# Finding the share of I replaced by Cl that gives CuI (zinc blende) a chosen maximum zone-centre vibration frequency

For CuI (zinc blende), we search for the share of I replaced by Cl that brings the maximum zone-centre vibration frequency to 170.83 cm⁻¹, allowing a deviation of 5.00 cm⁻¹. All runs use LDA in SIESTA. Only the following settings are available for runs: 0, 25, 50, 75 and 100 %.

The first run, at 75 %, gives 257.37 cm⁻¹. The first value lies above the target. To learn which way to move, we add a run at 25 %, giving 230.10 cm⁻¹. Not far enough yet. The next setting along the same direction is 0 %, and it gives 169.94 cm⁻¹. The value falls within the tolerance, so no further runs are needed. In all, the search took three runs. Between the runs, interpolation puts the exact target of 170.83 cm⁻¹ at about 0.4 %.